At what pressure does the density of ZrO2 (fluorite) come to 6.63 g/cm³, within 0.01 g/cm³? To find out, we ran LDA calculations in SIESTA at several settings. Only the settings 0, 3, 6, 9 and 12 GPa are available for runs, so the search is limited to these.

Starting from 6 GPa, the result is 6.56 g/cm³. Our current value is too low. Physics points the way here: pressure raises the density. Following that, we moved to 12 GPa and obtained 6.70 g/cm³. Drawing a straight line through the last two results puts the target near 9.0 GPa, so we run at 9 GPa, the closest setting available, and get 6.63 g/cm³. That is close enough to the target of 6.63 g/cm³, and no further runs are needed.